Which of the films with (001) faces that contain tin has the wanted surface energy

Question: which of 9 films with (001) faces that contain tin has a surface energy of 0.759 J/m², within 0.030 J/m²? The surface energy is calculated with PBEsol in VASP 6.6.1, one candidate at a time. The mean nearest-neighbour distance of each candidate is known from earlier calculations and listed below.

```
candidate        crystal structure    film  mean nearest-neighbour distance (Å)
SnTe(001)                rock salt   6.3 Å                                 2.90
NiAuSn(001)                 I4/mmm   6.3 Å                                 2.64
CuAgAu2Sn2(001)               Immm  13.5 Å                                 2.76
PdSn(001)                     Pnma   6.3 Å                                 2.65
ZrSnO4(001)               I4_1/amd   3.4 Å                                 1.82
SnSb(001)                rock salt   6.1 Å                                 2.92
AuSn4(001)                    Ccce  13.1 Å                                 2.77
MnAl2FeSn2(001)              P-4m2  12.0 Å                                 2.55
GeSnO4(001)                 I4_1/a   8.0 Å                                 1.84
```

The choice uses a trend from earlier results for films with (001) faces that contain tin: where the mean nearest-neighbour distance is larger, the surface energy is mostly lower.

The first candidate is MnAl2FeSn2(001). Its surface energy comes out as 1.011 J/m².

Since the value is too high, the next candidate has a larger mean nearest-neighbour distance: AuSn4(001), with 2.77 Å. Result: 0.622 J/m².

A straight line through the last two results puts the target at a mean nearest-neighbour distance of about 2.69 Å. Of those left, PdSn(001) (2.65 Å) is nearest and gives 1.064 J/m².

By a straight line through the last two points, the target lies near a mean nearest-neighbour distance of 2.73 Å. CuAgAu2Sn2(001), with 2.76 Å, comes closest and gives 0.775 J/m².

This crystal meets the target 0.759 J/m², and the search ends.